The task is set for HfTi3O8 (P-4m2). At which biaxial strain in the (100) plane does its in-plane stress come to 1.5 GPa, within 0.3 GPa? Calculations with PBEsol in VASP 6.6.1 are used to answer this. Runs are possible only at -1, -0.5, +0.5 and +1 %.

The search is started at +1 %. The result is 3.0 GPa.
The present value is too high. The side to search is set by a known relation: more stretching needs more tensile stress. Accordingly +0.5 % is used. It yields 1.5 GPa.
The tolerance is met, so no further runs are needed.